Selecting films with (110) faces by electron affinity

We calculate the electron affinity of 13 films with (110) faces one after the other with PBE in VASP, until a value lies within 0.10 eV of 3.92 eV. The candidates and their band gaps, as obtained in earlier calculations, are as follows.

| candidate | crystal structure | film | band gap (eV) |
|---|---|---|---|
| Rb2KScH6(110) | Fm-3m | 6.5 Å | 3.0 |
| AlN(110) | zinc blende | 7.8 Å | 2.3 |
| Y2Si2O7(110) | C2/m | 16.3 Å | 4.2 |
| LaSO(110) | Cmce | 8.2 Å | 1.9 |
| GaCuS2(110) | I-42d | 5.7 Å | 1.1 |
| K2NaCl3(110) | I4/mmm | 12.4 Å | 4.8 |
| Al5Sb2As3(110) | – | 10 Å, Sb at the surface | 0.3 |
| BaCl2(110) | fluorite | 7.7 Å | 4.5 |
| NaC(110) | I4_1/acd | 12.0 Å | 3.2 |
| Si(110) | diamond | 7.7 Å, H-capped | 1.2 |
| Ge6P2N4O3(110) | – | 9 Å, P at the surface | 0.5 |
| LiInTe2(110) | I-42d | 11.5 Å | 1.7 |
| ScPO4(110) | I4_1/amd | 7.1 Å | 4.0 |

Earlier results for films with (110) faces show that those with a larger band gap mostly have a smaller electron affinity. This guides the choice of candidates. The first candidate is Y2Si2O7(110), with an electron affinity of 2.06 eV. That is too low, so a crystal with a smaller band gap comes next: LaSO(110), with a band gap of 1.9 eV. It gives 1.84 eV. Against expectation, LaSO(110) moves the result away from the target. The band gap is therefore not the only factor, and further candidates follow. To bring the value up, Al5Sb2As3(110) is chosen for its smaller band gap of 0.3 eV. It yields 4.44 eV. Linear estimate from the last two results: a band gap of about 0.6 eV. Nearest remaining candidate: Ge6P2N4O3(110) (0.5 eV). Result: 4.97 eV. For Ge6P2N4O3(110), the rule of thumb fails: the result moved away from the target. The band gap alone does not settle the matter, so the search goes on. To bring the value down, LiInTe2(110) is chosen for its larger band gap of 1.7 eV. It yields 3.95 eV. This crystal meets the target of 3.92 eV, and the search stops here.